Finding the pressure at which Al3AsP2 (P3m1) reaches a target mean nearest-neighbour distance

Which pressure gives Al3AsP2 (P3m1) a mean nearest-neighbour distance of 2.377 Å, within 0.002 Å? Runs with GFN1-xTB in tblite 0.8.0 are carried out until this is settled. The setup permits calculations at 0, 1, 2 and 4 GPa, and no other values can be chosen.

Starting at 0 GPa, the value comes out as 2.389 Å. It is known that pressure usually brings the atoms closer together. With the present value too high, the search therefore continues with 2 GPa, and the result is 2.368 Å.

A straight line through the last two runs reaches the target at about 1.1 GPa. The nearest available setting is 1 GPa, which gives 2.378 Å. With this value the target of 2.377 Å is met within the tolerance, and the search is finished.